This section searches 11 crystals of space group P4/mmm for one whose entropy at 298 K is 30.1 J/(K·mol of atoms), within 0.5 J/(K·mol of atoms). Each candidate is calculated in turn with PBEsol in VASP.

Each candidate's mean atomic mass is known beforehand and is shown in the following table.

```
candidate,mean atomic mass (u)
NbWSi4,65
CaPbF4,54
TiRu2Si,70
NbCo2Ir,101
NbAlCo2,59
Y2CuIr,108
SrCuO2,46
ScTiRu2,74
ScAlN2,25
TaNbNi2,98
TiZnIr2,124
```

Among crystals of space group P4/mmm, a higher mean atomic mass has mostly gone with a higher entropy at 298 K in earlier results, and the search uses this as a guide.

Y2CuIr is calculated first. Its entropy at 298 K is 41.6 J/(K·mol of atoms).

This is above the target, and CaPbF4 is chosen next for its lower mean atomic mass of 54 u. It yields 29.8 J/(K·mol of atoms).

The search ends here, as this crystal is the one that was looked for.